The aim is to find the pressure at which CdHgS2 (P3m1) has a density of 6.8 g/cm³, to within 0.1 g/cm³. Each trial setting is calculated with PET-OMAD-S using UPET. Runs are available at 0, 2, 4 and 6 GPa and at no other settings.

Starting at 4 GPa, we get a result of 6.6 g/cm³. The value obtained so far is too low. Since pressure raises the density, the next run uses 6 GPa, which gives 6.8 g/cm³. With this result inside the tolerance, we stop after two runs.